The target is a surface energy of 0.570 J/m² for Si2GeC (R3m), within 0.010 J/m², and the setting to be found is the thickness of a film with (11-20) faces. All runs use CHGNet 0.3.0 in the chgnet package. The available settings are limited to 5, 6.7, 8.4 and 10 Å, and no runs are possible between or beyond them.

Starting at 6.7 Å, the calculation gives 0.651 J/m². That is above the target, but one point does not tell which way to go. A run at 5 Å gives 0.777 J/m². The value moved away from the target, so the search continues on the other side, at 8.4 Å. It gives 0.603 J/m². The last step went the right way but not far enough, so the next run is at 10 Å, further on. It gives 0.572 J/m². This meets the target: at 10 Å, the value is 0.572 J/m². In total, four runs were needed.

A complete record of the runs, kept in the order in which they were made, is given below.

| thickness (Å) | surface energy (J/m²) |
|---|---|
| 6.7 | 0.651 |
| 5 | 0.777 |
| 8.4 | 0.603 |
| 10 | 0.572 |